This section determines the pressure for which CoRh (R-3m) has a lattice parameter c of 12.644 Å, with a tolerance of 0.020 Å. The calculations were done with UPET at the PET-OMat-S level. Only the settings 0, 4, 8 and 12 GPa can be run.

Run 1 at 4 GPa gives 12.478 Å. Given that the present value is too low and that pressure usually shortens the lattice parameters, the appropriate next setting is 0 GPa. It gives 12.641 Å. This is within the tolerance, and the search ends.